Picking out one of the films that contain palladium by its surface energy

We are looking for a crystal among 14 films that contain palladium whose surface energy is 1.5 J/m² to within 0.1 J/m². The surface energy is calculated for one candidate after another, using PET-MAD-S 1.6 in UPET. For each candidate, the mean nearest-neighbour distance is known from previous calculations. These values are collected here.

| candidate | crystal structure | film | mean nearest-neighbour distance (Å) |
|---|---|---|---|
| PdTe(10-10) | NiAs type | 3.6 Å | 2.721 |
| LaPd2Ge2(100) | I4/mmm | 8.8 Å | 2.600 |
| PdAs2(001) | Pa-3 | 9.1 Å | 2.431 |
| Cd3Pd(111) | Cu3Au type | 9.6 Å | 2.857 |
| InAuPdSn(11-20) | P3m1 | 4.2 Å | 2.688 |
| PdSn(100) | Pnma | 12.2 Å | 2.672 |
| LiMgPdSn(110) | F-43m | 9.1 Å | 2.709 |
| PdPtSiGe(010) | P2_1/m | 5.4 Å | 2.423 |
| Cs2PdI6(100) | I4/mmm | 13.8 Å | 2.975 |
| NbPd3(100) | I4/mmm | 7.8 Å | 2.661 |
| Pd2SiGe(100) | P2_1 | 9.8 Å | 2.457 |
| PdPtSi2(100) | Pmn2_1 | 7.1 Å | 2.378 |
| PdPtTe4(001) | P2_1/c | 13.3 Å | 2.726 |
| Pd2PbAs2(100) | P4/nmm | 4.4 Å | 2.535 |

For films that contain palladium, earlier results show that the mean nearest-neighbour distance and the surface energy mostly move in opposite directions, so that a larger mean nearest-neighbour distance goes with a lower surface energy. We used this trend to pick the next candidate.

The calculation for PdTe(10-10), the first candidate, gives 0.3 J/m².

Since we are below the target, we look for a smaller mean nearest-neighbour distance. For PdPtSi2(100) it is 2.378 Å, and the result is 1.5 J/m².

This crystal fulfils the target of 1.5 J/m². It is the one we were looking for, found after two runs.